## Selection from crystals of space group P3m1 that contain carbon by effective electron mass

The effective electron mass is to be calculated, candidate by candidate, for 8 crystals of space group P3m1 that contain carbon until one matches 0.042 mₑ within 0.010 mₑ. All runs use PBE in CP2K. The candidates and their band gap, as obtained in earlier calculations, are:

| candidate | band gap (eV) |
|---|---|
| Ge2PbC3 | 0.98 |
| CsK3Pt2C4 | 1.01 |
| ZrSi5C6 | 0.69 |
| Al2CS | 1.68 |
| SiSnC2 | 1.34 |
| Cs3KPt2C4 | 1.12 |
| GeSnC2 | 1.73 |
| Sn2PbC3 | 0.38 |

Among crystals of space group P3m1 that contain carbon, previous calculations indicate that those with a larger band gap tend to have a larger effective electron mass. The search uses this trend.

1. We start with CsK3Pt2C4, which gives 0.303 mₑ.
2. This is too high, so a crystal with a smaller band gap follows: ZrSi5C6, with 0.69 eV. It gives 0.305 mₑ.
3. Contrary to the expected trend, ZrSi5C6 moves the result away from the target. The band gap is clearly not the whole story. To lower the result, the search moves to a smaller band gap with Sn2PbC3 (0.38 eV), which gives 0.038 mₑ.

With the target of 0.042 mₑ met, this crystal is the one sought, found after three runs.